A crystal with a chosen volume per atom among crystals of three elements

The question is which of 13 crystals of three elements has a volume per atom of 19.6 Å³, to within 0.6 Å³. We answer it with PBE calculations in VASP, one candidate at a time.

Each candidate's mean atomic mass, known in advance, appears in the table below.

<table>
<tr><th>candidate</th><th>structure</th><th>mean atomic mass (u)</th></tr>
<tr><td>Pd3PtSe4</td><td>P4_2/m</td><td>103.78</td></tr>
<tr><td>ScHfS3</td><td>P4mm</td><td>63.93</td></tr>
<tr><td>YAl3N4</td><td>P-43m</td><td>28.23</td></tr>
<tr><td>La2ZrO4</td><td>P-3m1</td><td>61.86</td></tr>
<tr><td>Cd3TeSe2</td><td>P6mm</td><td>103.80</td></tr>
<tr><td>Sn3PbSe4</td><td>I4/mmm</td><td>109.90</td></tr>
<tr><td>GeSnTe3</td><td>R-3m</td><td>114.83</td></tr>
<tr><td>S3N2O</td><td>P6/mmm</td><td>23.37</td></tr>
<tr><td>Be2SbCl</td><td>P6/mmm</td><td>43.81</td></tr>
<tr><td>HfTeO4</td><td>P6/mmm</td><td>61.68</td></tr>
<tr><td>BaCd3Se4</td><td>Pm-3m</td><td>98.81</td></tr>
<tr><td>CdGeS3</td><td>cubic perovskite</td><td>56.24</td></tr>
<tr><td>Li4SiS4</td><td>I4/m</td><td>20.45</td></tr>
</table>

In earlier results for crystals of three elements, the volume per atom is mostly larger where the mean atomic mass is higher. This guides which candidate we examine next. The first candidate, GeSnTe3, gives 33.5 Å³. The value exceeds the target, and we choose Be2SbCl, whose mean atomic mass is lower at 43.81 u. It gives 23.0 Å³. A linear estimate from the last two points suggests a mean atomic mass near 20.81 u. The closest remaining candidate is Li4SiS4, at 20.45 u, giving 19.4 Å³. This crystal meets the requirement, and no further candidates need checking.